Adjustment of pressure to reach a chosen density for Hf (hcp)

At which pressure the density of Hf (hcp) reaches 14.18 g/cm³, within 0.02 g/cm³, is determined below by a series of PBEsol calculations in the unnamed code. The available runs are restricted to the settings 0, 1, 2 and 4 GPa.

Starting at 0 GPa, the calculation returns 13.71 g/cm³. It is known that pressure raises the density. With the present value too low, the appropriate next setting is 1 GPa, and it gives 13.83 g/cm³. From the last two runs, a linear estimate puts the target at approximately 3.9 GPa. The next run is therefore at 4 GPa, the nearest setting available, and gives 14.18 g/cm³. With this result the target of 14.18 g/cm³ is met within the tolerance, and the search ends.